Exercise: which of 16 crystals that contain aluminium has a shear modulus of 32.49 GPa, within 4.00 GPa? The shear modulus is calculated one candidate at a time with MACE-MPA-0 in MACE. The table lists the formation energy of every candidate, taken from earlier calculations.

```
candidate,formation energy (eV/atom)
Al5GaP3N3 (P3m1),-0.7570
Zr4AlC3 (P6_3/mmc),-0.7961
Al4Ga3InO12 (R3),-2.5150
Ti2MnAl2FeNi2 (P-4m2),-0.4760
TiAl2Co (R3m),-0.1544
Al3GaInAs3P2 (Cm),-0.4411
AlGaInSb2As (C222),0.0384
Al7Ir3WMo (P312),-0.3899
TaAlSiC (R3m),-0.1741
YAl2GaO6 (R32),-2.8878
Al5Ni4Cu (P-6m2),-0.3878
Al2GaB3P6 (P3m1),-0.1829
AlCoCu (P3m1),-0.0353
AlGa2InSb4 (Pm),-0.1492
AlIn3O6 (R3),-2.0379
YSc3AlN5 (R3m),-1.6798
```

In earlier results for crystals that contain aluminium, crystals with a higher formation energy mostly have a lower shear modulus. This rule, which applies to crystals that contain aluminium, directs the search. For TiAl2Co, the first candidate, the calculation gives 18.50 GPa. The result is below target, so a lower formation energy is called for. Ti2MnAl2FeNi2 has -0.4760 eV/atom and comes out at 79.12 GPa. A linear estimate based on the last two runs points to a formation energy of about -0.2286 eV/atom. Al2GaB3P6, at -0.1829 eV/atom, is the nearest remaining choice and gives 41.48 GPa. This result is too high. A crystal with a higher formation energy is tried next. That is TaAlSiC, with a formation energy of -0.1741 eV/atom. It gives 29.43 GPa. This crystal is the one sought, and the search ends.